Selection of a crystal with a prescribed effective hole mass from crystals that contain antimony

The aim is to identify, among 9 crystals that contain antimony, a crystal whose effective hole mass is 3.81 mₑ to within 0.06 mₑ. Candidates are calculated one after another with PBEsol using SIESTA 5.4.2. All calculations start from structures previously relaxed with r2SCAN. Values of band gap from earlier calculations are available for all candidates and are shown here.

| candidate | structure | band gap (eV) |
|---|---|---|
| Al6Sb4AsP | Pm | 0.6 |
| LuSbO3 | R-3 | 2.9 |
| Mg2Sb3AsO12 | Cmm2 | 0.9 |
| Al6Sb3As2P | Pm | 0.6 |
| Zn2Si2SbAsP2 | P1 | 0.8 |
| Al6Sb5P | Pm | 0.6 |
| Mg2TaSb3O12 | Cmm2 | 1.8 |
| Mg2BiSb3O12 | Cmm2 | 0.4 |
| LaSc2SbO6 | R32 | 1.1 |

In earlier results for crystals that contain antimony, the effective hole mass was mostly larger when the band gap was larger. This tendency is used to select among the candidates. The first candidate is Mg2BiSb3O12, with an effective hole mass of 1.57 mₑ. This result is too low. A crystal with a larger band gap is therefore next. This is Mg2TaSb3O12, with a band gap of 1.8 eV. It gives 1.61 mₑ. Too low, so the search moves to a larger band gap. LuSbO3, with 2.9 eV, gives 3.80 mₑ. This crystal is the one that was sought, and the search ends here.